### Finding a target density among crystals of four elements

Calculations with PBEsol in the unnamed plane-wave code, done one candidate at a time, were used to find which of 15 crystals of four elements has a density of 5.08 g/cm³, within 0.20 g/cm³.

The mean atomic mass of each candidate is already known:

```
candidate           mean atomic mass (u)
ZrTiNi2Ge2 (P-4m2)                  67.0
MgZnIn4O8 (F-43m)                   48.4
HfTi2MoSi4 (Pm)                     60.3
Pt2Ru2SiGe (R3m)                   115.5
AlWCO (P3m1)                        59.7
TaWSi2Ge2 (P4/mmm)                  94.4
Zr2CuAuSi4 (P-4m2)                  69.4
Al7Sb2As2P3 (R3m)                   48.2
Ti6GaSiB (P-6)                      44.0
TaWMoP3 (Amm2)                      92.3
Al2In3SbN4 (Cm)                     57.6
ZrHfNb2N4 (P3m1)                    63.9
Y2Au2SO3 (Pm)                       81.5
GaInSbN (Pmc2_1)                    80.1
BaHf2SnO6 (P4/mmm)                  70.9
```

The choice is guided by earlier results for crystals of four elements, where a higher mean atomic mass mostly came with a higher density.

First candidate: AlWCO, with a density of 8.60 g/cm³. Above target, so the next candidate has a lower mean atomic mass: Ti6GaSiB at 44.0 u. It gives 5.00 g/cm³. That is close enough to 5.08 g/cm³ to be within the tolerance, so this crystal is the one sought.